Screening of crystals that contain gallium for a given band gap

Objective: a band gap of 2.12 eV ± 0.20 eV among 9 crystals that contain gallium. Method: HSE06 in VASP 6.6.1, one candidate per run. Structures used here come from an earlier relaxation with r2SCAN.

The table below gives the mean atomic mass of every candidate, known in advance.

| candidate | mean atomic mass (u) |
|---|---|
| GaAl3N4 (Cm) | 25.8 |
| Ga2BAs2P (Imm2) | 55.2 |
| AlGaO3 (R3c) | 28.9 |
| Al2GaN3 (Cmc2_1) | 27.6 |
| Al3Ga3As4P2 (P1) | 54.3 |
| Ga2B2Sb3As (Pm) | 75.2 |
| AlGa2As2P (Imm2) | 57.9 |
| GaCuSiO4 (C2/m) | 32.2 |
| Sc3Ga2InN6 (C2/m) | 39.4 |

Among crystals that contain gallium, a higher mean atomic mass has mostly gone with a smaller band gap in earlier results, and the search uses this to choose the next candidate.

GaAl3N4 is calculated first and gives 4.92 eV.

Too high. Moving to a higher mean atomic mass, Ga2BAs2P (55.2 u) is calculated and yields 1.07 eV.

The value falls short of the target. Next is Sc3Ga2InN6, which has a lower mean atomic mass (39.4 u). Result: 2.84 eV.

Above target. The next candidate, Al3Ga3As4P2, has a higher mean atomic mass of 54.3 u and returns 2.15 eV.

This is the crystal that was looked for, and the search ends.